Which biaxial strain in the (110) plane brings WSi2 (I4/mmm) to the wanted strain normal to the plane?

Our target is a strain normal to the plane of −1.0 % for WSi2 (I4/mmm), within 0.1 %. We vary the biaxial strain in the (110) plane and calculate each setting with r2SCAN in the unnamed code. We restrict the search to -3, -1.5, +1.5 and +3 %, since the setup allows runs at these settings only.

We start at +1.5 % and get −0.5 %. The result so far is too high. Since a crystal that is stretched in a plane usually gets thinner across it, the search moves to +3 %, which gives −1.0 %. This is within the tolerance, so the search ends.